Tuning the mean nearest-neighbour distance of Ni3Cu (Cu3Au type) by pressure

At what pressure does Ni3Cu (Cu3Au type) have a mean nearest-neighbour distance of 2.4872 Å, to within 0.0020 Å? I find out with calculations in LAMMPS, using EAM. Only the settings 0, 2, 4, 6 and 8 GPa are open to calculation.

I start at 0 GPa and obtain 2.5057 Å.

With the value too high at this point, I use the fact that pressure usually brings the atoms closer together. Accordingly I run 2 GPa next, which gives 2.4962 Å.

A linear estimate from the last two runs puts the target near 3.9 GPa. I run at 4 GPa, the closest available setting, and get 2.4872 Å.

The result falls inside the tolerance, and I stop the search at this point.